Setting the strain along [001] under uniaxial stress to obtain a target minimum direct gap for MgGeO3 (C2/c)

Using GPAW and PBEsol, we look for the strain along [001] under uniaxial stress at which the calculated minimum direct gap of MgGeO3 (C2/c) equals 2.540 eV, allowing a deviation of 0.007 eV. You are limited to the settings 0, +1.2, +2.4 and +3.6 %, and no runs can be made at values in between.

A first run at 0 % gives a value of 2.622 eV. Since the first run already sat at an end of the range and came out too high, the search can only move the other way. +2.4 % gives 2.536 eV. Since the value now falls within the tolerance, no further runs are needed, and the search finishes after two runs. An interpolation between the runs places the exact value of 2.540 eV at about +2.29 %.